### Crystals of space group R3m: looking for a chosen effective electron mass

We look for a crystal with an effective electron mass of 0.303 mₑ, give or take 0.030 mₑ, among 14 crystals of space group R3m. The effective electron mass is computed for one candidate after another, with rSCAN in VASP 6.6.1.

Below is the minimum direct gap of each candidate, as found in earlier calculations.

```
candidate   minimum direct gap (eV)
YAlO3                           3.0
Tl3AsS3                         1.4
Al3InP4                         2.5
BaSrTi2O6                       2.4
Al2GaInP4                       1.7
MgSiN2                          2.1
Cd5Se4S                         1.0
Tl3AsO3                         2.2
Si3Ge7                          0.8
HfTiPb2O6                       3.1
TiSiC2                          1.6
Al2GaInSb4                      0.4
Al3InAs4                        1.5
AlGaO3                          3.4
```

For crystals of space group R3m, earlier calculations suggest that the minimum direct gap and the effective electron mass tend to rise together: a larger minimum direct gap mostly means a larger effective electron mass. That guides which candidate to try. First up is Al2GaInSb4, with an effective electron mass of 0.050 mₑ. Below the target. Cd5Se4S has a larger minimum direct gap, 1.0 eV, and gives 0.099 mₑ. Too low a value calls for a larger minimum direct gap. The candidate Al3InAs4, with 1.5 eV, is calculated next and gives 0.319 mₑ. That fits the target of 0.303 mₑ, so this crystal is the answer.